The target is a surface energy of 0.304 J/m² with a tolerance of 0.030 J/m², among 8 films that contain calcium. Calculations use SevenNet-0 in SevenNet, one candidate at a time. Each candidate's mean nearest-neighbour distance is already available from earlier calculations, as shown here.

```
candidate,crystal structure,film,mean nearest-neighbour distance (Å)
Ca2PbO4(010),Pbam,9.7 Å,2.218
CaRuO3(100),Pnma,5.5 Å,2.000
CaZn2Sb2(10-11),P-3m1,10.4 Å,2.771
CaO(001),rock salt,9.6 Å,2.353
SrCaPBr(110),P4/mmm,6.1 Å,2.972
Ca2CuO3(100),Immm,9.7 Å,2.032
Ca4Bi2O(100),I4/mmm,7.0 Å,2.699
KCaCO3F(11-20),P-6m2,10.3 Å,1.786
```

The choice follows a trend from earlier results for films that contain calcium: where the mean nearest-neighbour distance is larger, the surface energy is mostly lower.

We begin with Ca2CuO3(100). Its surface energy comes out as 1.200 J/m².

The result lies above the target. A crystal with a larger mean nearest-neighbour distance comes next, SrCaPBr(110) (2.972 Å), and gives 0.305 J/m².

With this result, the crystal fits the target of 0.304 J/m², and no further candidates are needed. The search took two runs.